# Biaxial strain in the (0001) plane as a control parameter for the volume per atom of ScSe (P-3m1)

The aim was to identify the biaxial strain in the (0001) plane at which ScSe (P-3m1) has a volume per atom of 21.472 Å³, within 0.050 Å³. To this end, PBE+D3(BJ) calculations were carried out with VASP. The search is limited to the values -2, -1, 0, +1 and +2 %, at which calculations can be performed.

The first calculation, performed at 0 %, yielded 21.709 Å³. The value obtained so far was too high. Since stretching a crystal usually gives it more volume, the search moved to -2 %, which gave 21.160 Å³. A linear estimate based on the last two results places the target near -0.9 %. The closest available setting is -1 %, at which 21.437 Å³ was obtained. The target of 21.472 Å³ is thus met within the tolerance, and the search was concluded after three runs.

All runs described above are listed in the following table in the order in which they were performed.

\begin{tabular}{lr}
\hline
strain (\%) & volume per atom (Å³) \\
\hline
0 & 21.709 \\
-2 & 21.160 \\
-1 & 21.437 \\
\hline
\end{tabular}